## Finding a target density among crystals of three elements

Goal: pick, from 14 crystals of three elements, a crystal with a density of 6.2 g/cm³ within 0.2 g/cm³. The density comes from PBE runs in VASP, one candidate at a time.

Each candidate's mean atomic mass is already known and appears below.

| candidate | structure | mean atomic mass (u) |
|---|---|---|
| AlIn3Sb4 | Pmm2 | 107.31 |
| Na3AuO2 | R-3c | 49.66 |
| In3SbP2 | P3m1 | 88.03 |
| RbLi2Au3 | P-3m1 | 115.04 |
| BaZrO3 | cubic perovskite | 55.31 |
| SiPbC2 | P3m1 | 64.83 |
| Mn3CoN | R3m | 47.55 |
| Al2Co5Pt | R-3m | 67.96 |
| Al3Rh2Ru | Cmmm | 64.64 |
| CrNiTe2 | R3m | 91.47 |
| Na2PtH4 | I4/mmm | 35.01 |
| TiVO3 | R-3 | 29.36 |
| EuPd2Ge2 | P4/nmm | 102.01 |
| MnInF4 | P-43m | 40.96 |

Earlier results for crystals of three elements show that a higher mean atomic mass mostly goes with a higher density. This guides the choice of the next candidate.

Starting with TiVO3, we obtain 4.7 g/cm³. Too low. The next choice is BaZrO3, with a higher mean atomic mass of 55.31 u, and it returns 6.1 g/cm³. This crystal meets the target of 6.2 g/cm³, so the search ends after two runs.